**Determination of the strain along [001] under uniaxial stress that sets the uniaxial stress of Hf4Si2GeSnO16 (P-4m2)**

This search looks for the strain along [001] under uniaxial stress that gives Hf4Si2GeSnO16 (P-4m2) a uniaxial stress of 5.171 GPa, allowing 0.500 GPa. All runs are done in VASP with PBEsol. For this search, runs are limited to -1.6, -0.8, +0.8 and +1.6 %.

The first run, at -0.8 %, gives -2.752 GPa. With the result too low, the search turns to the side indicated by physics: more stretching needs more tensile stress. Accordingly, +0.8 % is run next and returns 2.534 GPa.

Fitting a straight line to the last two results puts the target near +1.60 %. The run is made at +1.6 %, the nearest available setting, and gives 4.857 GPa. The result matches 5.171 GPa within the tolerance. The search ends here.